# Finding the thickness of a film with (111) faces that sets the work function of NiSi2 (fluorite)

We look for the thickness of a film with (111) faces that brings the work function of NiSi2 (fluorite) to 4.535 eV. A deviation of 0.003 eV is allowed. The method is PBEsol, in GPAW 26.7.0. The choice of setting is limited to 6.2, 9.3, 12.4 and 15.6 Å.

At 15.6 Å, the first run gives 4.620 eV. The first value was too high, and it came from an end setting. Only one direction is open. The next run uses 12.4 Å and gives 4.601 eV.

The direction was right, but the step was too short. So we go on to 9.3 Å. The result is 4.542 eV. The value moved toward the target but did not reach it. A run further on, at 6.2 Å, gives 4.535 eV. This is within the tolerance. The search ends.